To find which of 8 crystals of space group C2/m reaches a minimum direct gap of 3.22 eV to within 0.10 eV, candidates were calculated in turn using LAK as implemented in VASP. The crystal structures used in these calculations had previously been relaxed with PBEsol.

For all candidates, the mean atomic mass is known beforehand, as shown below.

| candidate | mean atomic mass (u) |
|---|---|
| Zr3Hf2O10 | 52.71 |
| Al2O3 | 20.39 |
| Zn4SiSnO8 | 38.31 |
| Al4GeO8 | 23.73 |
| In4GeO8 | 50.76 |
| Sn2OF5 | 43.55 |
| Ga4GeO8 | 36.89 |
| LiNbS3 | 39.21 |

For crystals of space group C2/m, earlier calculations indicate that the minimum direct gap is mostly smaller where the mean atomic mass is higher. The search made use of this.

Starting with Zn4SiSnO8, the calculation gives a minimum direct gap of 2.20 eV. The result lies below the target, and the search moves to a lower mean atomic mass. For Ga4GeO8 (36.89 u) the calculation yields 3.24 eV. This crystal is therefore the one that was sought, and the search ended there.